At which strain along [010] under uniaxial stress does the effective electron mass of Mg3FeSi2O8 (Pmc2_1) come to 2.82 mₑ, within 0.01 mₑ? I settle this with r2SCAN calculations in VASP. The protocol allows runs at 0, +0.75, +1.5 and +2.25 % and at no other settings.

My first calculation is at 0 %, with a result of 2.87 mₑ. Because the starting setting was already at the edge of the range and its result was too high, the search can only move in one direction. I take +0.75 % and obtain 2.82 mₑ. This is within the tolerance, so I stop here.